### Screening films that contain thallium for a specified ionisation energy

Among 15 films that contain thallium, a crystal is sought with an ionisation energy of 3.9 eV, within a tolerance of 0.1 eV. The ionisation energy of each candidate is calculated in turn with HSE06@PBE, using GPAW. The geometries were not optimised in this step, having previously been relaxed with PBEsol. The candidates, together with their band gaps from earlier calculations, are listed below.

```
candidate	crystal structure	film	band gap (eV)
BaTlSiH(11-20)	P3m1	11.3 Å	0.80
KTlBr2(11-20)	P-3m1	9.0 Å	4.06
K2Tl3I5(110)	–	15 Å, K at the surface	2.40
InTlSe2(101)	I4/mcm	5.2 Å	2.11
TlBr(110)	rock salt	13.9 Å	3.05
TlBiTeSe(11-20)	R3m	4.4 Å	1.78
TlBiTe2(11-20)	R-3m	9.0 Å	1.01
NaTlF2(11-20)	R-3m	5.2 Å	3.65
Rb2Tl3I5(110)	–	15 Å, Rb at the surface	2.40
YTlBr4(010)	Cmmm	10.5 Å	4.35
CsTlICl(110)	P4mm	17.1 Å	3.33
Tl3AsSe3(11-20)	R3m	14.7 Å	1.33
TlHgSe(001)	–	7 Å, Tl at the surface	0.95
ZnTl2GeSe4(100)	I-42m	11.9 Å	1.10
RbTlTe(010)	Pnma	5.1 Å	1.95
```

For films that contain thallium, earlier results suggest that a larger band gap usually accompanies a higher ionisation energy, and the candidates are chosen with this in mind.

The first candidate is Tl3AsSe3(11-20), for which the ionisation energy comes out as 5.0 eV. Since the value exceeds the target, the next candidate should have a smaller band gap. The choice falls on BaTlSiH(11-20) (0.80 eV), which gives 4.0 eV. Accordingly, this is the crystal that was looked for, and no further candidates need be examined.